## Screening crystals that contain rhodium for a given mean nearest-neighbour distance

Which of 12 crystals that contain rhodium has a mean nearest-neighbour distance of 2.624 Å, within 0.010 Å? We compute the mean nearest-neighbour distance one candidate at a time with PBEsol in VASP.

The mean atomic mass is already known for all candidates:

| candidate | structure | mean atomic mass (u) |
|---|---|---|
| Al2RhIr | P4/mmm | 87.27 |
| Al4NiCuRhRu | Pmm2 | 54.27 |
| ZrRh | CsCl type | 97.07 |
| Ti2NiRh | P4/mmm | 64.33 |
| MnGaRh2 | Heusler | 82.62 |
| YRh3B | Pm-3m | 81.69 |
| GdIn5Rh | P4/mmm | 119.18 |
| AlCuRh | Fmmm | 64.48 |
| NbRhGe | half-Heusler | 89.48 |
| AlFePtRh | Pmmm | 95.20 |
| RhRu | C2/m | 101.99 |
| Al3NiRhRu | P4mm | 57.27 |

Following earlier results for crystals that contain rhodium, in which a higher mean atomic mass mostly came with a larger mean nearest-neighbour distance, the choice is made accordingly.

For Al2RhIr, the first candidate, the result is 2.583 Å. Below the target, hence AlFePtRh next, whose mean atomic mass of 95.20 u is higher. Result: 2.618 Å. This lies close enough to the target of 2.624 Å, which makes this crystal the answer.